Which of 13 crystals of space group Pmm2 has an effective electron mass of 0.271 mₑ, give or take 0.020 mₑ? To answer this, we calculate the effective electron mass of one candidate after another, using SCAN in VASP. The structures entering these calculations come from an earlier relaxation with PBEsol. The table below lists the minimum direct gap of every candidate, taken from earlier calculations.

```
candidate    minimum direct gap (eV)
Sr2ZrPbO6                      1.721
Ti2SnPb3O9                     2.485
AlGaSbP                        0.601
AlGaInAs3                      0.719
Al5InAs4P2                     1.672
Sr2ZrSnO6                      3.662
Sr2ZrHfO6                      4.390
AlGaInP3                       1.602
Ba2ScTaO6                      1.622
KCuAgI3                        1.989
Sr2HfPbO6                      1.687
Ba3ZrTi2O9                     2.985
Al5InSb2As4                    0.873
```

The choice of candidates is guided by earlier results for crystals of space group Pmm2, in which a larger minimum direct gap mostly comes with a larger effective electron mass. As a first candidate we take AlGaSbP, which gives 0.159 mₑ. Because the value is below the target, we look for a larger minimum direct gap and take Al5InSb2As4 (0.873 eV). Its result is 0.164 mₑ. Since we are below the target, the next candidate should have a larger minimum direct gap. We choose AlGaInP3, whose minimum direct gap is 1.602 eV, and get 0.284 mₑ. This crystal is therefore the one we were looking for, and the search ends here.